Calculations with r2SCAN in VASP 6.6.1 are used to determine the strain along [001] under uniaxial stress at which the mean nearest-neighbour distance of Sc3Al2GaN6 (Cm) comes to 1.9638 Å, within a tolerance of 0.0005 Å. The settings available for the runs are limited to -1.6, -0.8, 0, +0.8 and +1.6 %.

We begin at +1.6 %, where the calculation yields 1.9677 Å. The result up to this point is too high. It is known that stretching a crystal usually moves its atoms apart, so the setting has to be shifted accordingly, and with +0.8 % the calculation gives 1.9650 Å. The previous step moved toward the target without reaching it. We therefore continue to -0.8 %, where the result is 1.9597 Å. The results at -0.8 % and +0.8 % fall on either side of the target. A run at 0 %, in between, yields 1.9623 Å. No available setting reaches the target. The two neighbouring settings 0 % and +0.8 % bracket 1.9638 Å, yet both results miss it by more than the tolerance. Of these, +0.8 % comes closest with 1.9650 Å, and a linear interpolation places the target at about +0.44 %.